The search covers 10 sheets that contain zirconium, with a work function of 5.38 eV, within 0.03 eV, as the aim. One candidate at a time is calculated with PBE+D3(BJ) in VASP 6.6.1.

For each candidate the mean nearest-neighbour distance is known from earlier calculations and appears in the following table.

\begin{tabular}{lrr}
\hline
candidate & form & mean nearest-neighbour distance (Å) \\
\hline
ZrMoSe4 & single layer & 2.5841 \\
Zr2HfSnTe8 & single layer & 2.8867 \\
ZrTiSe4 & 3 layers & 2.5871 \\
ZrSnTe4 & single layer & 2.9098 \\
ZrMo2S6 & single layer & 2.4266 \\
ZrHfTeSe3 & 2 layers & 2.6997 \\
ZrTe2 & parallel, Te over a deeper Te & 2.8914 \\
ZrCl & single layer & 2.6307 \\
ZrHfTi2Se8 & 2 layers & 2.5853 \\
ZrHfSe6 & 2 layers & 2.5740 \\
\hline
\end{tabular}

Earlier results for sheets that contain zirconium show that those with a larger mean nearest-neighbour distance mostly have a smaller work function. The choice of candidate follows this rule. The search starts with ZrCl, which gives 3.83 eV. Since the result is too low, ZrMo2S6 is taken next, with its smaller mean nearest-neighbour distance of 2.4266 Å. It gives 5.94 eV. Too high. Moving to a larger mean nearest-neighbour distance, the next candidate is ZrTiSe4 (2.5871 Å), which gives 5.36 eV. This crystal is therefore the one sought, found after three runs.